Solution: picking one of the crystals that contain tin with a set shear modulus

Sought is a crystal among 9 crystals that contain tin whose shear modulus lies within 0.7 GPa of 26.1 GPa. Calculations use PET-OMAD-S in UPET 0.3.1, one candidate after another. The mean nearest-neighbour distance of each candidate is known from earlier calculations:

| candidate | mean nearest-neighbour distance (Å) |
|---|---|
| SiGe10Sn (Pm) | 2.449 |
| Ge5Sn2Te7 (C2/m) | 2.974 |
| Mg2Sn (antifluorite) | 2.918 |
| Si9Sn (R3m) | 2.369 |
| TiW2SnS8 (C2/m) | 2.415 |
| Zn2SiSnN4 (Pc) | 1.884 |
| PdSn2 (fluorite) | 2.790 |
| CaHfAu2Sn4 (P4/mmm) | 3.060 |
| CuAg2Sn (Pmm2) | 2.812 |

Among crystals that contain tin, a larger mean nearest-neighbour distance has mostly gone with a lower shear modulus in earlier results, so the search uses this as a guide. The first candidate is Ge5Sn2Te7, with a shear modulus of 27.7 GPa. The result lies above the target, so CaHfAu2Sn4, whose mean nearest-neighbour distance is larger at 3.060 Å, is tried. It gives 25.5 GPa. The search therefore ends here, after two runs, with the crystal that reaches 26.1 GPa.